## Screening crystals of four elements for a target band gap

One by one, 9 crystals of four elements can be calculated with SCAN+rVV10 in VASP 6.6.1. The question is which of them has a band gap of 1.3 eV, within 0.1 eV.

The following table lists the known mean atomic mass of each candidate.

| candidate | mean atomic mass (u) |
|---|---|
| MgGaInO4 (R3m) | 39 |
| MgHg3Se2S2 (R3m) | 106 |
| Al4SbAs2P (P-42m) | 51 |
| Na2CuPS4 (I-4) | 34 |
| SrMnWO6 (P312) | 47 |
| MgGaInSe4 (R3m) | 75 |
| MgGaInS4 (R3m) | 48 |
| MgCd3Se2S2 (R3m) | 73 |
| Ba2YSbO6 (Fm-3m) | 58 |

A pattern from earlier results for crystals of four elements helps here: those whose mean atomic mass is higher mostly have a band gap that is smaller. The first candidate is Na2CuPS4, with a band gap of 2.4 eV. The value is above the target, so the next choice is Al4SbAs2P, with a higher mean atomic mass of 51 u, and it gives 0.9 eV. A linear estimate from the last two results points to a mean atomic mass near 46 u. The closest remaining candidate is SrMnWO6, with 47 u, and its result is 2.7 eV. The result is too high. Aiming lower, we pick a candidate with a higher mean atomic mass, namely MgGaInS4 with 48 u, and obtain 1.2 eV. The value lies within the tolerance, which makes this crystal the answer to the search.